Search for a given shear modulus among crystals of the Cu3Au type

Which of 10 crystals of the Cu3Au type has a shear modulus of 43 GPa, within 3 GPa? Candidates are calculated one after another with SevenNet-l3i5 in SevenNet 0.13.0. Known values of the mean nearest-neighbour distance from earlier calculations are collected for all candidates here.

```
candidate  mean nearest-neighbour distance (Å)
Ni3Ir                                    2.544
VZn3                                     2.710
VPd3                                     2.762
ZrIr3                                    2.819
MnNi3                                    2.518
ZrPt3                                    2.867
MnAg3                                    2.902
Co3Pt                                    2.583
Pt3Sn                                    2.874
MnAu3                                    2.877
```

Within crystals of the Cu3Au type, earlier results link a larger mean nearest-neighbour distance to a lower shear modulus in most cases, which guides the choice of candidates.

The search opens with ZrPt3, whose shear modulus comes out as 66 GPa. Too high a value calls for a larger mean nearest-neighbour distance. The candidate MnAg3, with 2.902 Å, is calculated next and gives 24 GPa. Linear estimate: a mean nearest-neighbour distance near 2.886 Å. The closest remaining candidate is MnAu3, at 2.877 Å, with a result of 22 GPa. The rule of thumb fails for MnAu3, whose result moved away from the target. The search continues with this in mind, as mean nearest-neighbour distance is not all that matters. Since the result falls short of the target, Pt3Sn follows, its mean nearest-neighbour distance being smaller at 2.874 Å. The result is 42 GPa. Here the crystal that was looked for is found, and no further candidates are needed.